Calculations with PBE in SIESTA, done one candidate at a time, were used to find which of 9 crystals of space group Amm2 has an effective electron mass of 0.22 mₑ, within 0.03 mₑ. The input structures are PBEsol-relaxed.

For reference, here is the band gap of every candidate, taken from earlier calculations:

| candidate | band gap (eV) |
|---|---|
| NaLiB2Cl8 | 5.6 |
| NaLiB2H8 | 6.6 |
| ZrHfGe2O8 | 1.0 |
| Ba2TiPbO6 | 0.6 |
| MgZn2CdS4 | 2.2 |
| ZrSnPb2O6 | 2.3 |
| Zr3SiO8 | 3.4 |
| BaSn2PbO6 | 0.8 |
| Ca2ZrSnO6 | 3.3 |

Among crystals of space group Amm2, a larger band gap has mostly gone with a larger effective electron mass in earlier results, so the search uses that. The calculated effective electron mass of ZrSnPb2O6, the first candidate, is 0.33 mₑ. Above target, so the next candidate has a smaller band gap: MgZn2CdS4 at 2.2 eV. It gives 0.21 mₑ. This crystal meets the target within the tolerance. Total: two runs.